What we want is the pressure at which MoSiC2 (P3m1) has a density of 5.57 g/cm³, give or take 0.02 g/cm³. To find it, we run PBEsol calculations in the unnamed code. The runs available to us cover 0, 4, 8, 12 and 16 GPa, and nothing in between.

First we try 0 GPa, which gives 5.39 g/cm³. So far the result is too low. We know that pressure raises the density. That points us to 8 GPa, which comes out at 5.57 g/cm³. So we are within the tolerance of the target and can stop here.